Finding the pressure at which BaTe (rock salt) reaches a target mean nearest-neighbour distance

Using UPET 0.3.1 with PET-OMAD-S+D3(BJ), we search for the pressure that gives BaTe (rock salt) a mean nearest-neighbour distance of 3.3908 Å, accepting any result within 0.0030 Å of this value. Runs are available at 0, 0.5, 1 and 2 GPa and at no other setting.

At 0 GPa, the starting point of the search, the result is 3.4193 Å.

As the current result is too high and pressure usually brings the atoms closer together, the search continues on the side this indicates, with 1 GPa. That run gives 3.3887 Å. Since this falls inside the tolerance, the search ends, after two runs in total.